### Density of states near the Fermi level among films with (100) faces that contain germanium

This entry seeks, among 14 films with (100) faces that contain germanium, one with a density of states near the Fermi level of 1.56 states/eV per atom, within 0.02 states/eV per atom. The density of states near the Fermi level is calculated for one candidate at a time with PBEsol in VASP.

Earlier calculations give the mean nearest-neighbour distance of each candidate, as listed below.

| candidate | crystal structure | film | mean nearest-neighbour distance (Å) |
|---|---|---|---|
| TiNiGe2(100) | Pmn2_1 | 3.9 Å | 2.435 |
| Pt6Si3GeSn2(100) | – | 7 Å, Sn at the surface | 2.466 |
| AgIrGe2(100) | Pmn2_1 | 7.4 Å | 2.455 |
| Ti2Ag2SiGe(100) | Pmn2_1 | 5.7 Å | 2.546 |
| Nb3Si3GeAs2(100) | – | 10 Å, Ge at the surface | 2.566 |
| NiGe(100) | Pnma | 7.9 Å | 2.349 |
| PdIrGe(100) | P4/nmm | 7.7 Å | 2.468 |
| MoGe2(100) | Pnma | 12.6 Å | 2.574 |
| TiWSi2Ge2(100) | C2 | 4.2 Å | 2.569 |
| Ni2SiGe(100) | Pmn2_1 | 6.7 Å | 2.276 |
| PdPtGe2(100) | Pmn2_1 | 7.3 Å | 2.462 |
| Lu2Al2SiGe(100) | Imm2 | 4.0 Å | 2.609 |
| LaScGe(100) | I4/mmm | 6.5 Å | 2.919 |
| Si5Ge3C2(100) | I-4m2 | 7.2 Å | 2.131 |

Within films with (100) faces that contain germanium, earlier results link a larger mean nearest-neighbour distance to a higher density of states near the Fermi level in most cases, which guides the choice of candidates.

A first calculation, for TiNiGe2(100), yields 0.63 states/eV per atom. The value is below the target. A candidate with a larger mean nearest-neighbour distance, LaScGe(100) at 2.919 Å, gives 1.57 states/eV per atom. This is the crystal the search was looking for, found after two runs.